SiGe (P3m1): finding the biaxial strain in the (10-10) plane that gives a wanted density

At what biaxial strain in the (10-10) plane does the density of SiGe (P3m1) reach 3.786 g/cm³, within 0.008 g/cm³? Calculations with PET-MAD-S 1.6 in UPET were used to find out. Bear in mind that we can only look at -1, 0, +1 and +2 %, since those are the settings for which runs can be done here.

At 0 %, the starting point, the result is 3.903 g/cm³.

The value so far is too high. Since stretching a crystal usually lowers its density, the next setting to try is +2 %, which gives 3.790 g/cm³.

That is close enough to the target of 3.786 g/cm³, and the search ends.